**Finding the share of Te replaced by Se that gives Mg5HgTe5S (Cm) a target formation energy**

For Mg5HgTe5S (Cm), find the share of Te replaced by Se that gives a formation energy of -1.031 eV/atom, to within 0.020 eV/atom. You compute each setting with PBEsol in VASP 6.6.1. You can run the calculation only at 0, 40, 60, 80 and 100 %.

A first calculation at 60 % gives -0.935 eV/atom. Too high, and with only one point you cannot tell the direction. The next run, at 80 %, gives -0.992 eV/atom. Drawing a straight line through the last two results puts the target near 94 %. The run at 100 %, the nearest setting, gives -1.072 eV/atom. The target of -1.031 eV/atom lies between the results for 80 % and 100 %, which are neighbours among the available settings. Neither result falls within the tolerance, so the search ends without a match. The closest is 80 % with -0.992 eV/atom, and linear interpolation puts the target at about 90 %.